For VPtTe4 (P2/m), the change in volume per atom depends on pressure. The aim is a value of -10.15 %, within 0.30 %. The calculations are done with PBEsol in GPAW 26.7.0. The settings at which a calculation may be performed are restricted to 2, 4, 6 and 8 GPa.

The search begins at 4 GPa. There the value is -6.24 %. This is too high. One run does not show which way to go. So the second run is at 2 GPa. It gives -3.51 %. A straight line through the last two runs reaches the target at about 6.9 GPa. The nearest available setting is 6 GPa. It gives -8.43 %. Draw a straight line through the last two results. It meets the target near 7.4 GPa. The closest setting is 8 GPa, which gives -10.34 %. The value is close enough to the target. No further runs are needed.